Selecting from crystals of space group P2/m by density

One candidate at a time, the density is calculated with MACE-MPA-0 in MACE until one of 12 crystals of space group P2/m gives 6.3 g/cm³ within 0.3 g/cm³. Candidates with their known mean atomic mass:

| candidate | mean atomic mass (u) |
|---|---|
| NaLiNb2N4 | 34 |
| In2NiAg | 99 |
| NaCr2S4 | 36 |
| ZrTi7N8 | 34 |
| ScAlGaInN4 | 39 |
| In4Cu7Au | 92 |
| Co4PdPt2Ir | 116 |
| PtSnTe4 | 137 |
| TaNb2VO8 | 45 |
| Fe2NiPt | 91 |
| HfTiNb2N4 | 59 |
| GaCd4CuO6 | 57 |

The choice of candidate relies on earlier results for crystals of space group P2/m, in which a higher mean atomic mass mostly came with a higher density.

1. The first candidate, Co4PdPt2Ir, gives 14.3 g/cm³.
2. The result is too high. The next candidate is NaLiNb2N4, with a lower mean atomic mass of 34 u. It gives 4.8 g/cm³.
3. Straight-line estimate: mean atomic mass 47 u. Next: TaNb2VO8, at 45 u. Result 6.2 g/cm³.

This crystal is the one sought. Search complete.